### Finding the pressure that gives CaSnCl4 (P4/nmm) a chosen effective hole mass

GLLB-SC calculations in GPAW are used to find the pressure at which the effective hole mass of CaSnCl4 (P4/nmm) equals 1.517 mₑ to within 0.040 mₑ. The crystal structures used here had been relaxed beforehand with rev-vdW-DF2. Runs are available at 0, 1, 2, 3 and 4 GPa and at no other settings.

The first run, at 0 GPa, gives 3.202 mₑ.

With the first run at a limit of the range and its value too high, the remaining choices all lie on one side. The run at 2 GPa yields 1.730 mₑ.

Since the last step helped but did not go far enough, we move on in the same direction to 4 GPa. The result is 1.453 mₑ.

With the target between the values at 2 GPa and 4 GPa, the next setting is 3 GPa, inside that range, and it yields 1.629 mₑ.

The target of 1.517 mₑ is bracketed by the results of the adjacent settings 3 GPa and 4 GPa, and neither result lies within the tolerance. This ends the search without a match. The best available is 4 GPa, with 1.453 mₑ, while a straight line between the two results gives about 3.6 GPa as the setting that would reach the target.